Determination of the biaxial strain in the (0001) plane at which MoSe2 (P6_3/mmc) reaches a target mean nearest-neighbour distance

Target: mean nearest-neighbour distance of MoSe2 (P6_3/mmc) equal to 2.534 Å, tolerance 0.001 Å. Variable: biaxial strain in the (0001) plane. Method: PET-MAD-S 1.6+D3(BJ). Program: UPET. Runs are available only at the following settings: 0, +1.2, +2.4 and +3.6 %.

Starting at 0 %, the result is 2.525 Å. Because stretching a crystal usually moves its atoms apart, and the value obtained so far is too low, the search moves to +1.2 %. This run gives 2.534 Å. This meets the target within the tolerance, which concludes the search.